Selection among crystals that contain scandium by density of states near the Fermi level

The aim is to identify which of 11 crystals that contain scandium has a density of states near the Fermi level of 0.872 states/eV per atom, within 0.050 states/eV per atom. The density of states near the Fermi level is calculated for one candidate at a time, using LDA in VASP. Earlier calculations provide the volume per atom for every candidate, as summarised in the following table.

```
candidate	structure	volume per atom (Å³)
ScAg3C	Pm-3m	15.43
YScB2N4	P2/m	9.58
LaSc3C	Pm-3m	19.77
ScAgGe	P-62m	17.30
ScCoTeSe	P3m1	17.97
La2ScV	Pmm2	24.03
ScNbCo2Sn2	R3m	17.41
ScInCu2	Heusler	15.25
ScAg	CsCl type	18.65
ScP	rock salt	17.66
ScN	rock salt	10.90
```

Among crystals that contain scandium, a larger volume per atom has mostly been found together with a higher density of states near the Fermi level in earlier results, and the search is directed accordingly.

The first candidate is ScP, whose density of states near the Fermi level comes out as 0.134 states/eV per atom. Being below the target, this result points to a crystal with a larger volume per atom. La2ScV, whose volume per atom is 24.03 Å³, gives 1.347 states/eV per atom. As the result is too high, a candidate with a smaller volume per atom is taken next. For ScAg (18.65 Å³), the calculation gives 0.864 states/eV per atom. This is the crystal that was sought, and the search concludes here.